Which biaxial strain in the (001) plane gives AgBi2S3Cl (P2_1/m) the wanted strain normal to the plane

Target: a strain normal to the plane of -2.2 % for AgBi2S3Cl (P2_1/m), within 0.2 %. The biaxial strain in the (001) plane is varied. Runs use PET-OMAD-S in UPET. Runs are available only at -2, -1, +1 and +2 %.

At +1 %, the first run gives -1.1 %.

The value so far is too high. Since a crystal that is stretched in a plane usually gets thinner across it, the next setting is +2 %. It gives -2.3 %. This is within the tolerance. The search ends.